Locating the biaxial strain in the (100) plane at which Pb3O4 (Pbam) reaches a target strain normal to the plane

The question is which biaxial strain in the (100) plane brings the strain normal to the plane of Pb3O4 (Pbam) to -0.8 %, within 0.1 %. Calculations with PBEsol in VASP answer it. The available settings are limited to -1.5, -0.75, +0.75 and +1.5 %.

Starting at -0.75 %, the calculation gives 0.4 %.

The last result was too high. Given that a crystal that is stretched in a plane usually gets thinner across it, +1.5 % is chosen next. It yields -0.8 %. The target was -0.8 %. This result is within tolerance, and the search stops here.